## Pressure as a control parameter for the mean nearest-neighbour distance of TaSbO5 (I4mm)

This section determines which pressure brings the mean nearest-neighbour distance of TaSbO5 (I4mm) to 1.888 Å within 0.002 Å, using MACE-MPA-0 in MACE. Calculations are available only at 0, 3, 6 and 12 GPa.

Beginning at 3 GPa, the calculation returns 1.901 Å. It is known that pressure usually brings the atoms closer together. Given a result that is too high, the search continued with 12 GPa, which gave 1.866 Å. A straight line through the previous two results crosses the target at about 6.3 GPa. Taking the nearest available setting, 6 GPa, yields 1.888 Å. This satisfies the tolerance around the target 1.888 Å, and the search concludes after three runs.

All runs described in this section are collected in the following table, in the order in which they were performed.

| pressure (GPa) | mean nearest-neighbour distance (Å) |
|---|---|
| 3 | 1.901 |
| 12 | 1.866 |
| 6 | 1.888 |